Our goal: tune the strain along [0001] under uniaxial stress until the transverse strain of Sr3ReH7 (P6_3/mmc) comes to -0.4 %, to within 0.1 %. Each run is a PBEsol calculation done in GPAW 26.7.0. The settings we can run are -3, -1.5, +1.5 and +3 %, and those are the only ones available to us.

The first run is at +3 %, and it gives -0.7 %.

Here the physics tells us where to go: a crystal that is stretched in one direction usually shrinks across it. Our value is too low, so we step to +1.5 % and get -0.4 %.

This result is close enough to the target of -0.4 %, which ends the search.